**Tuning the band gap of GaIn3P4 (P-4m2): a search over biaxial strain in the (001) plane**

The band gap of GaIn3P4 (P-4m2) is calculated at several values of biaxial strain in the (001) plane with PBE+D3(BJ)+SOC in SIESTA, until it reaches 0.65 eV to within 0.01 eV. All structures used here had previously been relaxed with PBE. Results can only be obtained for -1.6, -0.8, 0, +0.8 and +1.6 %.

Starting at +1.6 %, the result is 0.59 eV.

With the first result too low at an end of the range, only one side of the settings was left to try. Setting 0 % came next and yielded 0.68 eV.

A linear estimate from the last two runs puts the target at roughly +0.53 %. The closest setting available is +0.8 %, and it gives 0.65 eV.

This lies within the tolerance, so the search ends here.